# Finding the pressure at which Ni2SiGe (P2_1/m) reaches a target volume per atom

The aim of this search is to find the pressure at which the volume per atom of Ni2SiGe (P2_1/m) reaches 12.11 Å³, within 0.03 Å³. Each setting is checked by a calculation with PET-OMAD-S in UPET. Calculations are limited to a fixed set of settings, namely 0, 2.5, 5 and 7.5 GPa.

The first run, at 0 GPa, gives 12.47 Å³.

The latest result is too high. The next setting is taken from the side indicated by the fact that pressure lowers the volume per atom, so the search proceeds to 2.5 GPa, where the value is 12.28 Å³.

The linear estimate from the last two runs is about 4.7 GPa. Taking the nearest available setting, 5 GPa, the calculation gives 12.11 Å³.

This result lies within the tolerance around the target of 12.11 Å³, so the search stops here after three runs.